## Finding the biaxial strain in the (010) plane that sets the mean nearest-neighbour distance of ZrHfTi2Si4 (Pm)

For ZrHfTi2Si4 (Pm), the mean nearest-neighbour distance should be 2.5477 Å, within 0.0005 Å. Which biaxial strain in the (010) plane gives this? SevenNet-l3i5 calculations in SevenNet are used to find out. The choice of setting is limited to 0, +1, +2 and +3 %.

We begin at +1 % and get 2.5451 Å. So far the value is too low. Since stretching a crystal usually moves its atoms apart, we move to +3 %. The result is 2.5494 Å. From the last two runs, a straight line puts the target at about +2.2 %. The nearest setting is +2 %. There we get 2.5476 Å. The value lies within the tolerance, so we stop.